**The strain normal to the plane of GeSn (P3m1) versus the biaxial strain in the (0001) plane, and where it meets the target**

Using PBEsol in GPAW, I searched for the biaxial strain in the (0001) plane at which GeSn (P3m1) has a strain normal to the plane of 0.7 %, within 0.1 %. The available runs are at -2.4, -1.2, +1.2 and +2.4 %, and computing at any other setting was not possible.

The first run, at +1.2 %, gives −0.6 %. The value so far is too low. Since a crystal that is stretched in a plane usually gets thinner across it, the next setting to try is −1.2 %, which gave 0.8 %.

That is within tolerance of the target, so the search stops here. Exactly 0.7 % would fall at about −1.03 %, interpolated between the runs.